### Screening films with (11-20) faces that contain rhodium for a target work function

The search covers 8 films with (11-20) faces that contain rhodium, and ends when a candidate with a work function of 4.61 eV, within 0.01 eV, is found. Each PBE calculation is done in Quantum ESPRESSO 7.5. Previously calculated values of the mean nearest-neighbour distance are as follows for each candidate.

\begin{tabular}{lrrr}
\hline
candidate & crystal structure & film & mean nearest-neighbour distance (Å) \\
\hline
PtRh(11-20) & R-3m & 9.7 Å & 2.6731 \\
CoRh(11-20) & R-3m & 5.3 Å & 2.4822 \\
Rh2Mo(11-20) & – & 8 Å, Mo at the surface & 2.5993 \\
Rh(11-20) & hcp & 8.2 Å & 2.5919 \\
CuRh(11-20) & WC type & 6.7 Å & 2.5502 \\
RhRu(11-20) & R-3m & 5.4 Å & 2.5565 \\
PdRh2(11-20) & – & 8 Å, Pd at the surface & 2.6744 \\
CoRh2(11-20) & – & 8 Å, Co at the surface & 2.4949 \\
\hline
\end{tabular}

For films with (11-20) faces that contain rhodium, previous results suggest that the work function is mostly larger when the mean nearest-neighbour distance is larger, and the candidates are chosen with this in mind.

The first calculation, for CoRh2(11-20), gives a work function of 4.46 eV. Since this lies below the target, the next candidate is CuRh(11-20), with a larger mean nearest-neighbour distance of 2.5502 Å. It gives 4.61 eV. With this result the crystal sought has been found, and the search ends.